## Targeting a given formation energy within crystals that contain zinc

Target: a formation energy of -0.789 eV/atom within 0.090 eV/atom, among 13 crystals that contain zinc. Each candidate was calculated individually with vdW-DF2 using SIESTA 5.4.2. Known values of the mean atomic mass for the candidates are as follows.

| candidate | structure | mean atomic mass (u) |
|---|---|---|
| Zn3HgSe2S2 | P3m1 | 77.35 |
| Zn3CdSe2S2 | P3m1 | 66.33 |
| Zn2As2O7 | C2/m | 35.69 |
| Ca3ZnO4 | P-43m | 31.20 |
| Zn2P2O7 | C2/m | 27.70 |
| RbKZn2F6 | Fm-3m | 36.93 |
| Li2ZnCdF6 | R3 | 30.57 |
| Ti4ZnGeC2 | P-6m2 | 44.19 |
| Mg3Zn5O8 | Pm | 32.99 |
| Ca2ZnCdO4 | P-42m | 40.24 |
| Mg2Zn3O5 | R3m | 32.47 |
| Mg3Zn5O8 | Amm2 | 32.99 |
| Ti4ZnGaC2 | P-6m2 | 43.82 |

Within crystals that contain zinc, earlier results link a higher mean atomic mass to a higher formation energy in most cases. The candidates were chosen on this basis.

The first candidate is Ca3ZnO4, with a formation energy of -2.879 eV/atom. Too low. Moving to a higher mean atomic mass, the next candidate is Zn3CdSe2S2 (66.33 u), which yields -0.896 eV/atom. The value lies below the target. Zn3HgSe2S2, whose mean atomic mass is higher at 77.35 u, was calculated next and gives -0.780 eV/atom. This crystal is the one sought, and the search ends after three runs.